Setting the volume per atom of Si3GeSnC3 (P3m1) by biaxial strain in the (0001) plane

Calculations with GFN1-xTB in tblite 0.8.0 determine at which biaxial strain in the (0001) plane the volume per atom of Si3GeSnC3 (P3m1) reaches 14.57 Å³, to within 0.03 Å³. Only the settings -1, 0, +1 and +2 % can be computed.

The search starts at 0 %, which gives 14.15 Å³. So far the result is too low. Because stretching a crystal usually gives it more volume, the search moves to +2 %. The result there is 14.58 Å³. This is within the tolerance, so the search ends.